Our target is a lattice parameter b of 3.7260 Å for WSnO5 (Pm), with a tolerance of 0.0050 Å. The setting we vary is the pressure, and each run uses PET-OMat-S in UPET 0.3.1. In this workflow the setting can take the values 0, 5, 10, 15 and 20 GPa and nothing in between.

Our first setting is 0 GPa. The result is 3.8322 Å. So far the result is too high, and pressure usually shortens the lattice parameters. The search therefore moves to 10 GPa, on the side that corrects this, and obtains 3.7655 Å. Fitting a straight line to the last two runs places the target at about 15.9 GPa. We take 15 GPa, the nearest available setting, which yields 3.7473 Å. A linear estimate based on the last two runs points to about 20.9 GPa. At 20 GPa, the closest setting available, we obtain 3.7261 Å. That is close enough: 3.7261 Å at 20 GPa. The search is finished after four runs.

The table below lists every run described above, in the order in which it was made.

```
pressure (GPa)   b (Å)
0               3.8322
10              3.7655
15              3.7473
20              3.7261
```